Target: a lattice parameter b of 7.795 Å for Ga4AsP3 (Amm2), to within 0.002 Å, by varying the share of Ga replaced by Al. Calculations were done with PBEsol in VASP. The settings open to us are limited to 0, 25, 50, 75 and 100 %.

At 25 % the result is 7.781 Å. The value lies below the target, so a second point at 75 % was calculated to fix the direction. It gives 7.802 Å.

Linearly, the target should lie near 58 %. The closest setting available is 50 %, and it gives 7.794 Å. So 50 % is the answer, with 7.794 Å, found in three runs.